Among 12 crystals of space group Pm that contain silicon, one with a shear modulus of 82.96 GPa to within 2.00 GPa is sought. Each candidate in turn is calculated with MACE-MPA-0 in MACE 0.3.16.

Previous calculations provide the formation energy for all candidates.

| candidate | formation energy (eV/atom) |
|---|---|
| Ti4Ni2PdPtSi4 | −0.88 |
| Pt5IrSiGe2 | −0.39 |
| NiPt3Si4 | −0.64 |
| Si6SnC | 0.18 |
| Ni3IrSi2Ge2 | −0.44 |
| Ni3RuSiGe3 | −0.35 |
| Si16Ge2SnPb | 0.10 |
| Ni4Si3Ge | −0.46 |
| Ni6Pd2Si7Ge | −0.48 |
| ZrHf2NiSi4 | −0.61 |
| HfTi2NiSi4 | −0.59 |
| Zr4W3MoSi8 | −0.45 |

Previous results for crystals of space group Pm that contain silicon show formation energy and shear modulus mostly moving in opposite directions, those with a higher formation energy having a lower shear modulus. This guides the selection. For ZrHf2NiSi4, the first candidate, the calculated shear modulus is 58.56 GPa. The value falls short of the target, so the search moves to a lower formation energy, taking Ti4Ni2PdPtSi4 (−0.88 eV/atom). Its result is 83.97 GPa. It is thus the crystal that was looked for.